### Screening crystals of space group I-4m2 that contain arsenic by estimated Vickers hardness

Goal: an estimated Vickers hardness of 5.70 GPa, within 0.10 GPa, among 10 crystals of space group I-4m2 that contain arsenic. The estimated Vickers hardness comes from PET-MAD-S 1.6 calculations in UPET, one candidate at a time. For each candidate, the table below lists the volume per atom from earlier calculations.

```
candidate,volume per atom (Å³)
Al2GaAsP2,21.199
AlGa2As3,22.861
Al5As2P3,21.454
In5As4P,27.861
In5SbAs2P2,28.508
Al8Sb4AsP3,25.068
AlGa2SbAs2,24.784
Al3AsP2,21.299
Al5As4P,22.430
Al2GaAsN2,14.047
```

For crystals of space group I-4m2 that contain arsenic, earlier results suggest that a larger volume per atom mostly goes with a lower estimated Vickers hardness, and the choice of candidates follows this.

1. The first candidate is Al5As4P, and its estimated Vickers hardness comes out as 6.23 GPa.
2. Too high, so I pick AlGa2SbAs2, whose volume per atom is larger at 24.784 Å³. Its result is 5.68 GPa.

The search is complete after two runs, since this crystal is the one that was looked for.